### Screening crystals of four elements by Young's modulus

Using SevenNet-0 in SevenNet 0.13.0, I calculated the Young's modulus for one candidate at a time, to find which of 12 crystals of four elements reaches 47.1 GPa within 8.0 GPa. The following table gives the mean nearest-neighbour distance of the candidates, taken from earlier calculations.

\begin{tabular}{lr}
\hline
candidate & mean nearest-neighbour distance (Å) \\
\hline
Sr2TiPbO6 (P4mm) & 2.09 \\
Na3Ti2CoO6 (C2/m) & 2.10 \\
Zn2Al2CdO6 (R3m) & 1.96 \\
SnPb2SeS2 (Cm) & 2.91 \\
Mg3ZnS2O2 (Cmmm) & 2.28 \\
MgZnSi2O6 (R3) & 1.83 \\
Mg2CuAgAs2 (P-4m2) & 2.70 \\
Ba2NaRuO6 (Fm-3m) & 2.16 \\
HfSi2SnO8 (I-4) & 1.75 \\
MgTi2Se2S2 (C2/m) & 2.54 \\
ZnInNiSn (P3m1) & 2.59 \\
ZrZnCu2Se4 (I-42m) & 2.47 \\
\hline
\end{tabular}

In earlier results for crystals of four elements, the mean nearest-neighbour distances and Young's moduli mostly move in opposite directions, a larger mean nearest-neighbour distance going with a lower Young's modulus. I used this when choosing among the candidates.

The search began with MgZnSi2O6, which gave 225.8 GPa. Since this exceeds the target, I turned to a crystal with a larger mean nearest-neighbour distance, namely SnPb2SeS2 (2.91 Å), and obtained 33.2 GPa. The last two results, taken on a straight line, point to a mean nearest-neighbour distance of about 2.83 Å. With 2.70 Å, Mg2CuAgAs2 comes nearest of the remaining candidates, and its result was 33.5 GPa. That is too low, so I took a crystal with a smaller mean nearest-neighbour distance next: ZnInNiSn, with a mean nearest-neighbour distance of 2.59 Å. It gave 50.5 GPa. This crystal is therefore the one sought, found after four runs.